Adjustment of the lattice parameter a of YAlO3 (R32) through the pressure

The question addressed here is which pressure yields a lattice parameter a of 5.337 Å for YAlO3 (R32), within 0.003 Å. It is answered by PBE calculations in the unnamed code. Runs are possible at 0, 2, 4, 6 and 8 GPa only, and no other settings were considered.

At 0 GPa, a value of 5.379 Å is obtained. It is known that pressure usually shortens the lattice parameters. With the value so far too high, 4 GPa was therefore calculated next, giving 5.348 Å.

The straight line through the two latest values crosses the target at roughly 5.4 GPa. Accordingly, 6 GPa is chosen as the nearest available setting, and 5.335 Å is obtained. The target value, 5.337 Å, is thus reached within the tolerance, and the search was stopped.

In the following table, every run described above is reported in the order of execution.

\begin{tabular}{lr}
\hline
pressure (GPa) & a (Å) \\
\hline
0 & 5.379 \\
4 & 5.348 \\
6 & 5.335 \\
\hline
\end{tabular}